At which thickness of a film with (111) faces does the mean nearest-neighbour distance of Ir2P (antifluorite) reach 2.396 Å, within 0.001 Å? Calculations with PET-OMat-S in UPET answer this. Calculations are available only at the following settings: 6.5, 9.7, 12.9 and 16.1 Å.

A first run at 6.5 Å yields 2.381 Å. Since the first run already sat at one end of the range of settings and its value was too low, the remaining candidates all lie on one side of it. Of these, 12.9 Å comes next, and it gives 2.400 Å. Since the target falls between the values at 6.5 Å and 12.9 Å, we try 9.7 Å, which lies between them, and obtain 2.396 Å. This lies close enough to the target, and we stop here.